Among 10 crystals that contain cobalt, the one with a density of states near the Fermi level of 0.8 states/eV per atom, within 0.1 states/eV per atom, is sought. Candidates are calculated one after another with PBEsol, using VASP. Before these calculations, the structures had been relaxed with PBE. The table below lists each candidate together with its mean atomic mass, which is already known.

```
candidate          mean atomic mass (u)
Co2NiPtSi4 (Pm)                      60
Co2Ni2Si3Ge (Pm)                     49
FeCo3Ni3Pt (P4mm)                    75
Co3NiCu2 (C2/m)                      60
CoAu (P4/mmm)                       128
AlCo (CsCl type)                     43
ZrCo6Mo (Pmm2)                       68
Co2MoB4 (Immm)                       37
TiAl2CoPt2 (Amm2)                    92
CoNi6Pt (P4/mmm)                     76
```

Previous results for crystals that contain cobalt show mean atomic mass and density of states near the Fermi level rising together in most cases, those with a higher mean atomic mass having a higher density of states near the Fermi level. This was used to direct the search.

1. The search begins with CoAu, which gives 1.3 states/eV per atom.
2. To lower the result, a candidate with a lower mean atomic mass is selected: TiAl2CoPt2 (92 u), giving 0.8 states/eV per atom.

Its value lies within the tolerance, and it is thus the crystal sought.